This search looks for the biaxial strain in the (010) plane at which the minimum direct gap of Al2GaInO6 (Cm) comes to 2.73 eV, to within 0.02 eV. LDA calculations, run in SIESTA. These calculations start from structures relaxed with PBEsol. Only -3, -1.5, 0, +1.5 and +3 % are open for calculation.

The starting run, at +3 %, yields 2.47 eV.

Starting at an end of the range gave a value that was too low. That leaves settings on one side only. The next run uses +1.5 % and gives 2.62 eV.

Straight-line estimate: +0.4 %. Next run at 0 %, the nearest available, returns 2.74 eV.

The target is met within tolerance after three runs. No further runs.